## Searching crystals of space group C2/m for a crystal with the maximum zone-centre phonon frequency without LO shift I need

The search covers 16 crystals of space group C2/m, looking for a maximum zone-centre phonon frequency without LO shift of 84.81 cm⁻¹ within 20.00 cm⁻¹, and each candidate is calculated individually with PET-OMAD-S in UPET 0.3.1.

For each candidate, the volume per atom is known from previous calculations and is shown below.

```
candidate     volume per atom (Å³)
La4LuSc3Si4                 24.644
Ge4TeSe2S                   21.898
YSc6InN8                    11.738
Hf3Ti2MoN6                  10.504
Zr5CN4                      11.976
Cs3I2Br                     43.159
Mg5Cd                       21.629
Mo6C5                       10.665
Y2Sc5N7                     12.053
NbMo3N4                     10.013
In2Au3Sb                    20.944
MgGeC2N4                    12.044
YSc4N5                      11.785
Sr3Nb4Pb3S16                26.359
NbAsP                       16.617
In2CoAg3O6                  13.220
```

For crystals of space group C2/m, earlier results show that the maximum zone-centre phonon frequency without LO shift is mostly lower where the volume per atom is larger, so the search follows that trend.

First up is Hf3Ti2MoN6, with a result of 617.49 cm⁻¹. As the result lies above the target, the search continues with In2Au3Sb, where the volume per atom is larger at 20.944 Å³, and obtains 136.84 cm⁻¹. Drawing a straight line through the two most recent results suggests a volume per atom near 22.074 Å³, so the next candidate is Ge4TeSe2S, with 21.898 Å³, which yields 180.79 cm⁻¹. The result for Ge4TeSe2S moved away from the target, against the rule of thumb, so the volume per atom is evidently not all that matters. The search continues regardless. Being too high, this calls for a candidate with a volume per atom that is larger. Sr3Nb4Pb3S16, at 26.359 Å³, gives 474.89 cm⁻¹. This is a step away from the target for Sr3Nb4Pb3S16, which the rule of thumb did not predict, so the volume per atom is not the whole story. The search continues with the remaining candidates. As the result lies above the target, the search continues with Cs3I2Br, where the volume per atom is larger at 43.159 Å³, and obtains 74.56 cm⁻¹. Since this meets the target value 84.81 cm⁻¹, the search is finished.